We look for the pressure at which CdSnSe2 (P-6m2) has a lattice parameter a of 4.2866 Å, within 0.0200 Å, using rVV10 calculations in the unnamed code. Calculations are available only at the following settings: 0, 1.5, 3 and 6 GPa.

We start at 1.5 GPa and obtain 4.2148 Å. The value so far is too low. Since pressure usually shortens the lattice parameters, the next run moves to 0 GPa, which gives 4.2924 Å. That falls within the tolerance, which ends the search. It took two runs in total. The runs, interpolated, give about 0.11 GPa as the setting for exactly 4.2866 Å.